For CdPbSeS (R3m), we look for the pressure that gives a band gap of 0.385 eV within 0.006 eV. The band gap is calculated with LDA (VWN), using FLEUR MaX-R8.1. All structures had first been relaxed with PBEsol. The properties were then calculated with another method. Only the following settings can be used in a run: 0, 1, 2 and 4 GPa.

The first setting tried is 1 GPa, which gives 0.416 eV. The value is above the target. With only one run we cannot tell which way to move, so we try 4 GPa. The result is 0.329 eV. A straight line through the last two runs reaches the target at about 2.1 GPa. The nearest available setting is 2 GPa, and it gives 0.387 eV. This lies within the tolerance around the target, and the search is complete after three runs.